At which biaxial strain in the (001) plane does the maximum zone-centre phonon frequency without LO shift of HfNiGe (half-Heusler) reach 271 cm⁻¹, within 1 cm⁻¹? PBEsol calculations in VASP 6.6.1 answer this. Only -3.6, -2.4, -1.2 and 0 % are available as settings for the runs.

The search begins at 0 %, which gives 250 cm⁻¹. The run at the extreme setting returns a value below the target. This leaves settings on one side only, and the next candidate there is -2.4 %. It yields 264 cm⁻¹. A straight line through the last two runs reaches the target at about -3.6 %. The nearest available setting, -3.6 %, gives 271 cm⁻¹. With this run the target 271 cm⁻¹ is met within the tolerance. The search is complete after three runs.